Finding the biaxial strain in the (0001) plane that gives MoTeS (R3m) a chosen band gap

The question here is at which biaxial strain in the (0001) plane the band gap of MoTeS (R3m) reaches 0.921 eV, within 0.007 eV. I answered it with HSE06@PBE calculations in GPAW. The structures used here come from an earlier relaxation with r2SCAN+D3(BJ). Results can be computed for -2.4, -1.6, -0.8 and 0 %, but not for any other setting.

The search begins at 0 %. Here the result is 0.877 eV. The first result, taken at the outermost setting, was under the target. The search can only move one way from there, so −1.6 % followed, giving 0.944 eV. Following a straight line through the last two points, the target lies near −1.05 %. The next run is therefore at −0.8 %. It gives 0.908 eV. No setting meets the target of 0.921 eV. It falls between the results for −1.6 % and −0.8 %, which are neighbours. Both results miss the tolerance. The best choice is −0.8 %, which gives 0.908 eV. Linear interpolation puts the target at about −1.09 %.

The runs described so far are listed below. The first run is at the top.

\begin{tabular}{lr}
\hline
strain (\%) & band gap (eV) \\
\hline
0 & 0.877 \\
-1.6 & 0.944 \\
-0.8 & 0.908 \\
\hline
\end{tabular}